There are 11 candidates, all crystals that contain lanthanum. The goal is a minimum direct gap of 3.47 eV, with a tolerance of 0.10 eV. Calculations use LDA (VWN) in FLEUR, one crystal at a time. Before these calculations, each structure was relaxed with r2SCAN. The mean atomic mass of all candidates is already at hand:

| candidate | structure | mean atomic mass (u) |
|---|---|---|
| LaAlO3 | cubic perovskite | 43 |
| La3YO6 | Pm | 60 |
| La2ScAlO6 | Fm-3m | 45 |
| LaCl3 | P6_3/m | 61 |
| LaLuMgO4 | I4mm | 57 |
| Ba2LaTaO6 | R-3 | 69 |
| Na2LaYO4 | C2/m | 42 |
| LaLuYScO6 | R3 | 54 |
| La2ScBiO6 | Fm-3m | 63 |
| LaN | P6_3/mmc | 76 |
| LaZnPO | R-3m | 63 |

The choice is guided by earlier results for crystals that contain lanthanum. There, a higher mean atomic mass usually means a smaller minimum direct gap. Candidate one is La2ScBiO6. Result: 0.26 eV. Too low. Na2LaYO4, with a lower mean atomic mass of 42 u, comes next. It yields 4.00 eV. A straight line through the last two results points to a mean atomic mass of roughly 45 u. Among those left, La2ScAlO6 is nearest with 45 u. Its result is 3.16 eV. The linear estimate calls for a mean atomic mass near 44 u. The closest remaining candidate is LaAlO3, with 43 u. The result is 3.54 eV. LaAlO3 gives 3.54 eV. This meets the target, after four runs.